We sought, among 13 films that contain titanium, one with a minimum direct gap of 1.411 eV, within 0.100 eV. The minimum direct gap was calculated for one candidate at a time, using PBE in GPAW 26.7.0. Earlier calculations provide the mean nearest-neighbour distance for every candidate, as given below.

| candidate | crystal structure | film | mean nearest-neighbour distance (Å) |
|---|---|---|---|
| Ti2SiTe6(010) | C2/m | 3.6 Å | 2.590 |
| SrTiO3(100) | I4/mcm | 5.6 Å | 1.978 |
| Sr2ZrTiO6(100) | I4/m | 5.7 Å | 2.025 |
| Mg2Ti3O8(100) | C2/m | 9.7 Å | 1.889 |
| TiO2(010) | Pnma | 9.4 Å | 1.833 |
| TiC(110) | zinc blende | 11.7 Å | 2.010 |
| LaTiTaO6(11-20) | P312 | 7.9 Å | 1.955 |
| TiCu4S4(001) | I-42m | 21.4 Å | 2.314 |
| ZrTiO4(100) | – | 8 Å, O at the surface | 1.917 |
| Zr2Ti2SeO7(100) | – | 8 Å, Se at the surface | 1.970 |
| HfTiS4(010) | Pc | 18.6 Å | 2.416 |
| ZrHf2TiO8(010) | Cmm2 | 10.2 Å | 1.995 |
| ZrTiS4(010) | P2_1/m | 3.7 Å | 2.324 |

Among films that contain titanium, a larger mean nearest-neighbour distance has mostly gone with a smaller minimum direct gap in earlier results. The search was guided by this relation. With SrTiO3(100) as the first candidate, the minimum direct gap is 3.083 eV. Being too high, the value calls for a larger mean nearest-neighbour distance. For TiCu4S4(001), with 2.314 Å, the result is 1.479 eV. No other candidates were needed, because this crystal meets the target of 1.411 eV within the tolerance.